Which pressure gives RuSi (P2_13) a maximum zone-centre phonon frequency without LO shift of 447.6 cm⁻¹, within 0.7 cm⁻¹? We answer this with PBE calculations in VASP. We treat the settings as a discrete list: 0, 1.5, 3, 4.5 and 6 GPa. A run at any value outside this list is not possible.

At 0 GPa, our first run yields 434.4 cm⁻¹. Our first choice is the setting at one end of the range, and the result is too low. Only one side is left to search. We continue with 3 GPa, which gives 441.3 cm⁻¹. If we draw a straight line through the last two results, it hits the target near 5.7 GPa. At 6 GPa, the nearest setting, we obtain 447.9 cm⁻¹. The result matches 447.6 cm⁻¹ within the tolerance, which ends the search.